**Screening of crystals with the Heusler structure for a specified heat capacity at 300 K**

To find which of 8 crystals with the Heusler structure reaches a heat capacity at 300 K of 26.00 J/(K·mol of atoms) to within 0.10 J/(K·mol of atoms), candidates were calculated in turn using PBEsol as implemented in VASP 6.6.1. The volume per atom of each candidate is known from earlier calculations and is listed in the following table.

```
candidate  volume per atom (Å³)
MgZnCu2                   13.45
Li2MgIn                   18.20
YPd2Sn                    18.74
LuPd2Sn                   18.15
NbAlFe2                   12.50
LiAl2Ru                   13.36
TiTaNb2                   17.23
LuTiRu2                   15.84
```

For crystals with the Heusler structure, earlier calculations indicate that the heat capacity at 300 K is mostly higher where the volume per atom is larger. The search made use of this. The first candidate is NbAlFe2, whose heat capacity at 300 K comes out as 22.09 J/(K·mol of atoms). The value being too low, the search turns to YPd2Sn, which has a larger volume per atom (18.74 Å³). Its calculated value is 25.98 J/(K·mol of atoms). This crystal is therefore the one that was sought, and the search ended there.